The question is at which biaxial strain in the (001) plane the volume per atom of FeS2 (Pnnm) reaches 13.26 Å³, within 0.03 Å³. I answered it with PET-MAD-S 1.6 calculations in UPET 0.3.1. The available settings for runs are -1, 0, +1 and +2 %, and no others.

Run one, at 0 %: 13.47 Å³. The value so far is too high. Since stretching a crystal usually gives it more volume, the next run was -1 %, which gave 13.26 Å³. That is close enough to 13.26 Å³, so no further runs are needed.